### Density of states near the Fermi level of LuBi (rock salt) as a function of share of Bi replaced by Si

A target density of states near the Fermi level of 0.31 states/eV per atom, with a tolerance of 0.01 states/eV per atom, is set for LuBi (rock salt). The required share of Bi replaced by Si is located by calculations with r2SCAN in VASP. Runs are restricted to 0, 6.25, 12.5 and 25 %.

At 6.25 %, a value of 0.13 states/eV per atom is obtained in the first run.

A second run at 25 % is needed, because the first value is too low and one run gives no direction. It yields 0.31 states/eV per atom. The target of 0.31 states/eV per atom is thereby met within the tolerance. No further runs are needed.